Adjusting biaxial strain in the (0001) plane to reach a given Poisson's ratio in InN (wurtzite)

Task: find the biaxial strain in the (0001) plane at which the Poisson's ratio of InN (wurtzite) reaches 0.337, within 0.002. Calculations with PBEsol in Quantum ESPRESSO 7.5 answer this. Only the following settings are available for runs: -2.4, -1.6, -0.8 and 0 %.

The search begins at −1.6 %, with a result of 0.340. The value is above target. To find the direction, the next run is at 0 %: 0.324.

The target lies between the results at −1.6 % and 0 %. The next run, at −0.8 %, gives 0.332. Look at −1.6 % and −0.8 %. No other setting lies between them. The target of 0.337 falls between their results. But both results miss the tolerance. So the search ends with −1.6 % as the closest, at 0.340. Drawing a straight line between the two results gives about −1.30 %.